Finding a target work function among films with (111) faces

The question is which of these 11 films with (111) faces has a work function of 4.057 eV, within 0.070 eV. The work function is calculated with PBEsol in VASP, one candidate at a time.

For each candidate, the mean nearest-neighbour distance from earlier calculations is as follows.

| candidate | crystal structure | film | mean nearest-neighbour distance (Å) |
|---|---|---|---|
| Fe(111) | fcc | 7.9 Å | 2.3998 |
| LiGa3(111) | Cu3Au type | 7.0 Å | 2.8226 |
| InPt3(111) | Cu3Au type | 4.6 Å | 2.7389 |
| CoPd(111) | – | 8 Å, Pd at the surface | 2.4173 |
| CoCu(111) | – | 8 Å, Co at the surface | 2.4926 |
| AgW3(111) | Cu3Au type | 4.6 Å | 2.6148 |
| La3Mg2Ag3(111) | – | 12 Å, Ag at the surface | 3.0067 |
| Cu(111) | fcc | 16.4 Å | 2.5123 |
| Pr(111) | fcc | 5.2 Å | 3.1772 |
| Ta2V7(111) | – | 8 Å, Ta at the surface | 2.4918 |
| Cd3Ni(111) | Cu3Au type | 4.7 Å | 2.6955 |

For films with (111) faces, earlier results link a larger mean nearest-neighbour distance to a smaller work function in most cases. This is used to pick the next candidate.

1. Starting with La3Mg2Ag3(111), the calculated work function is 3.545 eV.
2. The result is below the target, so I moved to a crystal with a smaller mean nearest-neighbour distance, namely LiGa3(111) at 2.8226 Å. It gives 4.036 eV.

That matches the target within the tolerance, so the search stops with this crystal.